This search looks for the strain along [001] under uniaxial stress that brings the uniaxial stress of CrSBr (Pmmn) to -0.18 GPa, with a tolerance of 0.03 GPa, using rev-vdW-DF2 calculations run in VASP 6.6.1. We were able to run the calculations at -1.6, -0.8, +0.8 and +1.6 %, and at no other settings.

We begin at +1.6 %, which yields 0.32 GPa. Because more stretching needs more tensile stress, a result that is too high tells us which side of the range to try next. We therefore choose +0.8 % and obtain 0.17 GPa. A straight line through the last two runs reaches the target at about -1.07 %. The nearest available setting is -0.8 %, which gives -0.18 GPa. Since this matches the target of -0.18 GPa within the tolerance, no further runs are needed.